## The elastic constant C12 of crystals of space group R3m: a search for a wanted value

Which of these 9 crystals of space group R3m has an elastic constant C12 of 35.1 GPa, within 3.0 GPa? To find out, we calculate the elastic constant C12 candidate by candidate, with PET-OMat-S+D3(BJ) in UPET. Before starting, it helps to recall the formation energy of the candidates, known from earlier calculations:

\begin{tabular}{lr}
\hline
candidate & formation energy (eV/atom) \\
\hline
Ti2InNi2P & -0.54 \\
Sc4CdAs4S & -0.78 \\
CdHgAsBr & -0.23 \\
Ti2AlNi2P & -0.68 \\
Cd3HgSe3S & -0.47 \\
Zr2Pt2SiGe & -1.01 \\
Ti2GaNi2P & -0.72 \\
InBAsP & 0.14 \\
GaInBiAs & -0.04 \\
\hline
\end{tabular}

To choose among the candidates, we use a trend seen in earlier results for crystals of space group R3m: those with a higher formation energy mostly show a lower elastic constant C12.

The calculation for Cd3HgSe3S comes first and gives 42.2 GPa.

This is too high, so we turn to a crystal with a higher formation energy: GaInBiAs, whose formation energy is −0.04 eV/atom. It gives 34.3 GPa.

With this, the target of 35.1 GPa is met, and the search among the crystals ends.